Which of the crystals that contain oxygen has the refractive index we want

The question was which of 15 crystals that contain oxygen comes to a refractive index of 1.93, within 0.03. I calculated the refractive index one candidate at a time with PBEsol in the unnamed code. The following table gives the band gap of all the candidates, as found in earlier calculations.

| candidate | structure | band gap (eV) |
|---|---|---|
| ScTaPb2O6 | I4/m | 2.275 |
| HfTiO4 | Pmc2_1 | 2.780 |
| Mg2TiSnO6 | R3 | 3.166 |
| ZrGeO4 | Pmn2_1 | 1.972 |
| HfSiO4 | P2 | 4.669 |
| MoSnO5 | Pmc2_1 | 1.236 |
| Be4S3O | P-43m | 2.318 |
| SrTiO3 | I4/mcm | 1.968 |
| GaI3O9 | P6_3 | 3.110 |
| Ba3TaNbO8 | R3m | 4.542 |
| HfGeO4 | Pmn2_1 | 2.074 |
| Ca2H3NO6 | P-62m | 2.853 |
| NbAsO4 | P-1 | 2.301 |
| Na2MoO4 | spinel | 4.448 |
| Hf3GeO8 | P-43m | 4.332 |

Since earlier results for crystals that contain oxygen show that a larger band gap mostly comes with a lower refractive index, I let this guide the choice.

My first choice was GaI3O9, and its refractive index turned out to be 2.13. To bring the value down, the next candidate needed a larger band gap, so I took Hf3GeO8 (4.332 eV), which gave 2.24. Contrary to the rule of thumb, Hf3GeO8 took the value further from the target, which shows that the band gap does not decide everything. The search went on nonetheless. To bring the value down, the next candidate needed a larger band gap, so I took HfSiO4 (4.669 eV), which gave 1.72. On a straight line through the previous two points the target falls at a band gap of about 4.533 eV. Taking the nearest candidate left, Ba3TaNbO8 (4.542 eV), gave 1.96. This is therefore the crystal the search was meant to find, reached after four runs.